This section searches 11 crystals with the wurtzite structure for one whose minimum direct gap equals 3.267 eV, allowing a deviation of 0.100 eV. Each candidate is calculated separately in VASP 6.6.1 with r2SCAN0. The calculations were performed on crystal structures that had first been relaxed with PBEsol. The mean atomic mass of each candidate is already known and is listed in the following table.

```
candidate  mean atomic mass (u)
CuI                          95
CuCl                         49
CdS                          72
CuBr                         72
MgS                          28
AlAs                         51
BN                           12
GaN                          42
AlSb                         74
MgTe                         76
ZnS                          49
```

In selecting candidates, use is made of the observation, based on earlier results for crystals with the wurtzite structure, that a higher mean atomic mass is mostly associated with a smaller minimum direct gap.

The calculation for GaN, taken first, gives 4.222 eV. To lower the result, a candidate with a higher mean atomic mass is selected, namely AlAs (51 u). It yields 3.487 eV. Since the result exceeds the target, the next candidate is chosen with a higher mean atomic mass. This is CdS, with a mean atomic mass of 72 u, and its calculation yields 3.265 eV. As this value is within the tolerance of the target, the search is concluded, and this crystal is the one sought.